At which strain along [110] under uniaxial stress does the volume per atom of SiO2 (rutile) come to 7.716 Å³, within 0.010 Å³? PET-OMAD-S calculations in UPET were used to find out. Runs were restricted to -3.6, -2.4, -1.2 and 0 %.

The starting point was 0 %. The result was 7.861 Å³. Because stretching a crystal usually gives it more volume, and because the value so far was too high, the search continued with -1.2 %. This run gave 7.786 Å³.

A linear estimate from the last two results put the target at about -2.3 %. The run was made at -2.4 %, the closest setting, and gave 7.712 Å³. The tolerance was met, and the search ended here.

A complete log of the runs, in order of execution, follows.

| strain (%) | volume per atom (Å³) |
|---|---|
| 0 | 7.861 |
| -1.2 | 7.786 |
| -2.4 | 7.712 |